Screening crystals that contain germanium for a given mean nearest-neighbour distance

Which of 12 crystals that contain germanium has a mean nearest-neighbour distance of 1.77 Å, within 0.03 Å? To answer this, the mean nearest-neighbour distance is computed with PBEsol, using VASP 6.6.1, for one candidate at a time.

The table lists each candidate together with its mean atomic mass, which is already known.

```
candidate     structure  mean atomic mass (u)
NiPdGe         P6_3/mmc                  79.2
Ge3Sb2Te3Se3       C2/m                  98.3
HfSi4Ge4C           R3m                  59.3
CdGeAs4P2         P-6m2                  68.3
GdAgGe            P-62m                 112.6
Gd2SiGe            Amm2                 103.8
ZrPd3Si3Ge           Pm                  70.9
ScNi2Ge2         I4/mmm                  61.5
ZrNb3Si2Ge2        Pmm2                  71.4
Ti2GeO6              C2                  29.4
Ge4SnTe2Se3         R3m                  90.1
CdGeAsN            P3m1                  68.5
```

For crystals that contain germanium, earlier results show a general trend: where the mean atomic mass is higher, the mean nearest-neighbour distance is mostly larger. This trend guides the choice.

The first candidate is Ge3Sb2Te3Se3, whose mean nearest-neighbour distance comes out as 2.80 Å.

Because the last result is too high, the search moves to a crystal with a lower mean atomic mass, namely Ti2GeO6 (29.4 u). The result is 1.77 Å.

This crystal meets the target of 1.77 Å within the tolerance, and the search ends after two runs.